## A crystal with a chosen formation energy among crystals that contain scandium

Target: a formation energy of -1.848 eV/atom, within 0.080 eV/atom. The candidates are 12 crystals that contain scandium. Their formation energy is calculated one by one with PBE in VASP.

Earlier calculations supply the mean nearest-neighbour distance. The table gives it for every candidate.

\begin{tabular}{lr}
\hline
candidate & mean nearest-neighbour distance (Å) \\
\hline
ScNbO4 (Cmc2\_1) & 1.943 \\
ScAl3In2N6 (Cm) & 1.980 \\
Y4Sc2GaInN8 (Pm) & 2.314 \\
Li4Sc2TaNbS8 (C2/m) & 2.539 \\
ScAlAs2 (R-3m) & 2.671 \\
La2ScGaO6 (P4/mmm) & 2.133 \\
La2ScFeO6 (P4/mmm) & 2.105 \\
LiScAs2O7 (C2) & 1.775 \\
LuSc2N3 (Immm) & 2.273 \\
Lu2ScInN4 (R3m) & 2.325 \\
YSc2In2N5 (Cmmm) & 2.298 \\
ScAlIn2O6 (P4/mmm) & 2.053 \\
\hline
\end{tabular}

The candidates are crystals that contain scandium. For such crystals that contain scandium, earlier results link a larger mean nearest-neighbour distance with a higher formation energy in most cases. The choice relies on this link.

A first calculation for Lu2ScInN4 gives -1.328 eV/atom. Too high. The next pick is La2ScGaO6, whose mean nearest-neighbour distance is smaller, at 2.133 Å. The result is -2.980 eV/atom. A straight line through the last two results puts the target at a mean nearest-neighbour distance of about 2.265 Å. Of the remaining candidates, LuSc2N3 comes nearest, at 2.273 Å. It gives -1.847 eV/atom. That is the crystal looked for. No further candidates are needed.